**Search of crystals that contain scandium for a set value of maximum zone-centre phonon frequency without LO shift**

A maximum zone-centre phonon frequency without LO shift of 244.36 cm⁻¹, to within 20.00 cm⁻¹, is sought among 12 crystals that contain scandium. Each candidate in turn is calculated with MACE-MPA-0 in MACE.

The table below gives the bulk modulus of each candidate, taken from earlier calculations.

```
candidate     structure  bulk modulus (GPa)
YScAl2N4             Pm              138.89
Sc2ZrPbO6        P2_1/c               82.94
LaSc3O6              R3              135.99
LaYSc2O6          Fm-3m              163.57
ScIn3Cu4O8         P2/m              112.05
Sc2CuAgO4         P-6m2              123.94
YSc3Ga3In2P9       P31m               89.91
ScAlSi2O7            C2              166.84
ScFePd             Imma               97.25
LiScPb2O6         P-31m              123.37
Ba2ScNbSe6        Fm-3m               47.05
ScTaCO            P-6m2              258.32
```

For crystals that contain scandium, previous results indicate that the bulk modulus and the maximum zone-centre phonon frequency without LO shift tend to rise together, a higher bulk modulus mostly accompanying a higher maximum zone-centre phonon frequency without LO shift. The next candidate is chosen with this in mind. The search starts with Sc2ZrPbO6, which gives 715.97 cm⁻¹. Since the result exceeds the target, Ba2ScNbSe6 is chosen next for its lower bulk modulus of 47.05 GPa. Its value is 235.22 cm⁻¹. With 235.22 cm⁻¹, Ba2ScNbSe6 meets the target of 244.36 cm⁻¹, after two runs.